We sought which of 11 crystals that contain nitrogen has an elastic constant C11 of 506 GPa, within 20 GPa, calculating the elastic constant C11 one candidate at a time with PET-OMAD-S in UPET 0.3.1.

The following table collects the formation energies of the candidates, which are known from earlier calculations.

| candidate | structure | formation energy (eV/atom) |
|---|---|---|
| TiMoN2 | P-3m1 | -1.1646 |
| ZrHfTiN3 | P-6m2 | -1.8677 |
| In5As2P2N | R3m | -0.0387 |
| TiZnN2 | P3m1 | -0.9581 |
| ScInN2 | R-3m | -0.9384 |
| Sc4GaN5 | I4/mmm | -1.6848 |
| Al2Ga3InN6 | R3 | -0.7861 |
| TaNb4CN4 | P3m1 | -1.1596 |
| GaN | zinc blende | -0.6063 |
| Sr2HN | R-3m | -0.7102 |
| HfMo3N4 | P-3m1 | -0.8059 |

Since earlier results for crystals that contain nitrogen show that a higher formation energy mostly goes with a lower elastic constant C11, the candidates are chosen with this in mind.

The search starts with In5As2P2N, which yields an elastic constant C11 of 105 GPa. As the result is too low, TiMoN2 was taken next because of its lower formation energy, -1.1646 eV/atom, and it gives 498 GPa. As this value agrees with 506 GPa within the tolerance, this is the crystal sought, and the search ends here.